The aim is a mean nearest-neighbour distance of 2.20 Å for WO3 (P6/mmm), with a tolerance of 0.02 Å. The required share of O replaced by S is located by a series of PBEsol calculations in VASP 6.6.1. The settings considered here are restricted to 0, 33.3, 66.7, 77.8 and 100 %.

The first run, at 100 %, yields 2.32 Å.

Since the result at the outermost setting already exceeded the target, only settings on one side were left. The calculation was then repeated with 77.8 %, which gave 2.19 Å.

With this value, the target of 2.20 Å is met within the tolerance, so the search was ended after two runs.